The aim is to find the strain along [001] under uniaxial stress at which TaAl3 (I4/mmm) has a density of 6.991 g/cm³, within 0.009 g/cm³. Method: vdW-DF-C09 in SIESTA 5.4.2. Calculations can be done at -2, -1, 0, +1 and +2 % and at no other setting.

At 0 % the result is 6.897 g/cm³.

The current value is too low. It is known that stretching a crystal usually lowers its density. This points to -1 %, and the run there gives 6.944 g/cm³.

By a straight line through the last two points, the target lies at about -2.0 %. -2 % is the nearest setting and gives 6.990 g/cm³.

That result is close enough to 6.991 g/cm³. The search stops after three runs.